For 11 point defects in crystals that contain sulfur, the gap between filled and empty levels is calculated with HSE06+D3(BJ) in the unnamed code, candidate by candidate, until one reaches 0.96 eV within 0.06 eV.

The following table lists the distance to the site's neighbours for each candidate, taken from earlier calculations.

```
candidate  crystal structure                      defect  mean distance to neighbours (Å)
Zn2In2S5                 R3m  Cd-doped, cell of 36 atoms                           2.4902
HfS2               CdI2 type  Se-doped, cell of 27 atoms                           2.6472
TiS2               CdI2 type  Se-doped, cell of 27 atoms                           2.5171
NbS3                     P-1  Ta-doped, cell of 32 atoms                           2.5177
GeS2                P4_2/nmc  Br-doped, cell of 24 atoms                           2.5343
S                     P3_221  Li-doped, cell of 27 atoms                           2.5017
Hf2PtS6                P-3m1   I-doped, cell of 36 atoms                           2.8880
HfS3                  P2_1/m  Si-doped, cell of 32 atoms                           2.7521
Bi3Te2S                P-3m1  Sb-doped, cell of 36 atoms                           3.0501
SnS2                    R-3m  Rh-doped, cell of 36 atoms                           2.3652
SiS2               CdI2 type  Ge-doped, cell of 27 atoms                           2.3510
```

Earlier results for point defects in crystals that contain sulfur show that those with a larger distance to the site's neighbours mostly have a smaller gap between filled and empty levels. The search uses this to choose the next candidate.

First calculated is I-doped Hf2PtS6. Its gap between filled and empty levels comes out as 0.00 eV. The result is too low, so the next candidate has a smaller distance to the site's neighbours: Br-doped GeS2, with 2.5343 Å. It gives 0.00 eV. To raise the result, the search moves to a smaller distance to the site's neighbours, choosing Ge-doped SiS2 (2.3510 Å). Its result is 2.02 eV. From the last two results, a linear estimate puts the target at about 2.4472 Å in distance to the site's neighbours. Among those left, Cd-doped Zn2In2S5 is nearest at 2.4902 Å, and its result is 1.21 eV. A straight line through the last two results puts the target at a distance to the site's neighbours of about 2.5332 Å. Of the remaining candidates, Ta-doped NbS3 comes nearest, at 2.5177 Å, and gives 0.96 eV. This crystal is the one that was looked for, and the search ends after five runs.